Let's search 10 crystals of space group P4/mmm that contain iodine for one whose density comes to 4.62 g/cm³, within 0.10 g/cm³, calculating one candidate at a time with PBEsol in GPAW.

Here is the mean atomic mass of each candidate, which is already known:

```
candidate   mean atomic mass (u)
SrAg4Se2I2                 103.4
Rb2AgSbI6                  116.2
CsGeI2F                     95.7
BaNa2IN                     64.8
Tl2SnPbI6                  149.6
Tl2IBr                     153.9
CsRbCa2I6                  106.0
CsTiICl2                    75.7
CsKICl                      83.6
Tl3I2Br                    157.8
```

Going by earlier results for crystals of space group P4/mmm that contain iodine, those whose mean atomic mass is higher mostly have a density that is higher. That steers the next pick. Our first calculation is for Tl2SnPbI6, which comes to 5.41 g/cm³. That is too high, so a crystal with a lower mean atomic mass comes next: Rb2AgSbI6, with a mean atomic mass of 116.2 u. It gives 4.63 g/cm³. So the search is over, since this crystal is the one being looked for.